The target is a maximum zone-centre phonon frequency without LO shift of 805.88 cm⁻¹, with a tolerance of 20.00 cm⁻¹. There are 9 crystals of space group I4/mmm to choose from. Each maximum zone-centre phonon frequency without LO shift comes from an r2SCAN calculation in VASP 6.6.1. Previously calculated values of the volume per atom are shown below. Each row is one candidate.

| candidate | volume per atom (Å³) |
|---|---|
| Cd2SiO4 | 10.51 |
| NbPt2 | 16.25 |
| BaCu2As2 | 20.79 |
| Al3Mo | 14.87 |
| Y2TeO2 | 19.20 |
| Sc3AlN4 | 10.77 |
| CaPd2P2 | 16.69 |
| Sc4AlN5 | 10.93 |
| Y2GaN3 | 13.33 |

The choice of candidate relies on earlier results for crystals of space group I4/mmm. In those results, the maximum zone-centre phonon frequency without LO shift is mostly lower where the volume per atom is larger.

The first crystal tried is Y2TeO2, with a maximum zone-centre phonon frequency without LO shift of 517.28 cm⁻¹. This is too low. So a crystal with a smaller volume per atom is next: Y2GaN3, with 13.33 Å³. It gives 733.13 cm⁻¹. A straight line through the last two results puts the target at a volume per atom of about 11.35 Å³. Of the crystals left, Sc4AlN5 comes nearest, with 10.93 Å³. It gives 794.70 cm⁻¹. This matches the target of 805.88 cm⁻¹ within the tolerance. The search ends with this crystal.